Target density of ScInCu2O4 (P-3m1) via control of strain along [1-100] under uniaxial stress

The question is at which strain along [1-100] under uniaxial stress the density of ScInCu2O4 (P-3m1) equals 5.341 g/cm³, to within 0.006 g/cm³. It is answered by PBE calculations carried out in CP2K. Runs are available only at the following settings: -2, -1, 0, +1 and +2 %.

The initial calculation at 0 % yields 5.289 g/cm³. As stretching a crystal usually lowers its density, a value that is too low indicates on which side to continue. The next run uses -1 % and yields 5.316 g/cm³. A straight line through the last two runs reaches the target at about -1.9 %. The nearest available setting is -2 %, which gives 5.344 g/cm³. This meets the target within the tolerance, which concludes the search.